Which of 9 crystals of space group Cmmm has a formation energy of −1.5289 eV/atom, within 0.0500 eV/atom, is examined here with SevenNet-0 in SevenNet, the formation energy being calculated for one candidate at a time.

The mean nearest-neighbour distance of each candidate, known from earlier calculations, is listed in the following table.

| candidate | mean nearest-neighbour distance (Å) |
|---|---|
| Bi4TeSeO4 | 2.558 |
| TaRuO4 | 2.008 |
| NbRuO4 | 2.024 |
| SnPb3S4 | 2.977 |
| HfGe2SnO8 | 1.951 |
| Zr4CN3 | 2.315 |
| TaSO | 2.162 |
| HfSn3O8 | 2.090 |
| Nb2O5 | 1.962 |

Among crystals of space group Cmmm, a larger mean nearest-neighbour distance has been found in earlier results to go mostly with a higher formation energy, and the selection was guided accordingly.

The first candidate is HfSn3O8, for which a formation energy of −2.1482 eV/atom is obtained. The value is too low, and Zr4CN3, having a larger mean nearest-neighbour distance of 2.315 Å, is therefore examined. It gives −1.5376 eV/atom. The target of −1.5289 eV/atom is reached within the tolerance, and the search was completed after two runs with this crystal.